The task is to find, among 11 crystals that contain selenium, a crystal with a band gap of 1.059 eV within 0.070 eV. We use rSCAN in GPAW and treat the candidates one by one. A relaxation with r2SCAN+D3(BJ) precedes these calculations and fixes the crystal structures.

The table below gives the known mean atomic mass of each candidate.

<table>
<tr><th>candidate</th><th>structure</th><th>mean atomic mass (u)</th></tr>
<tr><td>Ga3SbTe4Se2</td><td>Pm</td><td>100</td></tr>
<tr><td>Al8Te3Se3S2</td><td>Pm</td><td>56</td></tr>
<tr><td>CdSe</td><td>rock salt</td><td>96</td></tr>
<tr><td>NbWMo2Se8</td><td>Pmm2</td><td>92</td></tr>
<tr><td>TiSe2</td><td>CdI2 type</td><td>69</td></tr>
<tr><td>CdSe</td><td>zinc blende</td><td>96</td></tr>
<tr><td>ScAlSe3</td><td>P3m1</td><td>62</td></tr>
<tr><td>Ga2SeS</td><td>P-3m1</td><td>63</td></tr>
<tr><td>Al2SeS</td><td>P-3m1</td><td>41</td></tr>
<tr><td>In2SeS</td><td>P-3m1</td><td>85</td></tr>
<tr><td>MoSeS</td><td>Cm</td><td>69</td></tr>
</table>

The choice of the next candidate follows a trend seen in earlier results for crystals that contain selenium: a higher mean atomic mass mostly comes with a smaller band gap.

For Al8Te3Se3S2, our first candidate, the calculation yields 1.253 eV.

This result is too high, so we turn to a crystal with a higher mean atomic mass: ScAlSe3, whose mean atomic mass is 62 u. It gives 1.748 eV.

The result for ScAlSe3 moves away from the target, against the rule of thumb, so the mean atomic mass is not all that counts. We continue the search. We are above the target and move to In2SeS, whose mean atomic mass of 85 u is higher. This gives 1.011 eV.

The result meets the target of 1.059 eV, so this crystal is the one sought.